We seek, among 13 crystals that contain nickel, a crystal with a density of 8.169 g/cm³. A deviation of 0.400 g/cm³ is accepted. Each candidate is calculated separately with EAM, using LAMMPS. The table gives the mean atomic mass of each candidate. These values are known in advance.

```
candidate      structure  mean atomic mass (u)
Co2Ni4Pd            R-3m                    66
Al2NiCuPt           P3m1                    74
Fe2Ni2PdPt3         Cmmm                   115
Co2Ni8PdPt            Pm                    74
FeNi2Pt2            Imm2                   113
ZrNi2        cubic Laves                    70
NiPt2W            P4/mmm                   158
FeCo2Ni5              Pm                    58
TiTaNi4            F-43m                    77
Al4Ni               C2/m                    33
Fe2CoNi             Cmmm                    57
NiAu7              Fm-3m                   180
Fe2CoNi2Pd3         Amm2                    76
```

For crystals that contain nickel, earlier results indicate that the mean atomic mass and the density tend to rise together. This informs which candidate to try.

1. First, Fe2Ni2PdPt3 is calculated. Its density is 14.944 g/cm³.
2. The result lies above the target. We therefore turn to a crystal with a lower mean atomic mass: Fe2CoNi, at 57 u. Its value is 8.375 g/cm³.

This crystal meets the requirement, and the search ends.